My question here is simple: what share of Li replaced by La brings the density of states near the Fermi level of LiAg (CsCl type) to 1.087 states/eV per atom, give or take 0.040 states/eV per atom? To find out, I ran PW91 calculations in SIESTA. The settings available to me were limited to 0, 25, 50, 75 and 100 %.

I started at 0 % and got 0.269 states/eV per atom. Because I had started at an extreme setting and fallen short, there was only one direction left to go. I moved to 50 % and obtained 0.636 states/eV per atom.

I moved the right way but fell short, so next came 75 %, which gives 0.892 states/eV per atom. By a straight line through the last two points, the target should lie around 94 %. At 100 %, the nearest setting, the result is 1.115 states/eV per atom. This is within the tolerance, so the search is over.

Laid out in one place, and in the order in which they were made, the runs look like this.

| share replaced (%) | DOS within 0.4 eV of the Fermi level (states/eV per atom) |
|---|---|
| 0 | 0.269 |
| 50 | 0.636 |
| 75 | 0.892 |
| 100 | 1.115 |